### Matching a set band gap within a group of crystals that contain zinc

Task: find which of 12 crystals that contain zinc has a band gap of 1.93 eV within 0.10 eV, calculating the band gap with HSE06@PBE in GPAW 26.7.0 for one candidate at a time. The geometries come from an earlier relaxation with PBEsol.

The mean atomic mass, already known, is listed for each candidate:

```json
[
  {"candidate": "ZnAg2SnS4", "structure": "Pmn2_1", "mean atomic mass (u)": 66.01},
  {"candidate": "ZnSiCS", "structure": "P3m1", "mean atomic mass (u)": 34.38},
  {"candidate": "Mg8ZnCdO10", "structure": "C2/m", "mean atomic mass (u)": 26.61},
  {"candidate": "Zn3CdO4", "structure": "Amm2", "mean atomic mass (u)": 46.57},
  {"candidate": "Zn3AuSbO6", "structure": "R-3c", "mean atomic mass (u)": 55.53},
  {"candidate": "LiZnAlF6", "structure": "P312", "mean atomic mass (u)": 23.70},
  {"candidate": "Mg2ZnCd3O6", "structure": "Cm", "mean atomic mass (u)": 45.60},
  {"candidate": "ZnHgS2", "structure": "R3m", "mean atomic mass (u)": 82.52},
  {"candidate": "ZnSnS2", "structure": "Pm", "mean atomic mass (u)": 62.05},
  {"candidate": "Zn3HgTe4", "structure": "Amm2", "mean atomic mass (u)": 113.39},
  {"candidate": "Zn3Cd2HgS6", "structure": "P3m1", "mean atomic mass (u)": 67.83},
  {"candidate": "MgZn8SnO10", "structure": "P-4", "mean atomic mass (u)": 41.30}
]
```

Earlier results for crystals that contain zinc show that those with a higher mean atomic mass mostly have a smaller band gap. This guides the choice.

First: LiZnAlF6, giving 8.32 eV. Above the target, so a higher mean atomic mass is needed: ZnHgS2, at 82.52 u, gives 1.40 eV. A linear estimate places the target near a mean atomic mass of 78.02 u. Of the remaining candidates, Zn3Cd2HgS6 (67.83 u) is closest and yields 1.71 eV. A straight line through the last two results puts the target at a mean atomic mass of about 57.40 u. Nearest among those left is Zn3AuSbO6 (55.53 u), which gives 1.07 eV. The result for Zn3AuSbO6 moved away from the target, against the rule of thumb, so mean atomic mass is not all that counts. The search continues. Since the value is too low, the next choice is Mg2ZnCd3O6, whose mean atomic mass is lower at 45.60 u. The result is 2.16 eV. Linear estimate from the last two results: mean atomic mass about 47.70 u. Closest remaining: Zn3CdO4 at 46.57 u, result 1.94 eV. The result meets 1.93 eV within the tolerance, and this crystal is the one looked for.